**Dependence of the lattice parameter b of TaNbS5 (Amm2) on pressure**

For TaNbS5 (Amm2), the aim is a lattice parameter b of 4.8919 Å within 0.0040 Å, reached by varying the pressure. The runs use optB88-vdW in SIESTA. Calculations are available only at the settings 0, 1.5, 3 and 6 GPa.

A first calculation at 0 GPa yields 4.9190 Å. The value obtained so far is too high. Since pressure usually shortens the lattice parameters, the next run uses 3 GPa, which gives 4.8718 Å.

A straight line through the last two runs reaches the target at about 1.7 GPa. The nearest available setting is 1.5 GPa, which gives 4.8944 Å. With the result inside the tolerance, the search is complete after three runs.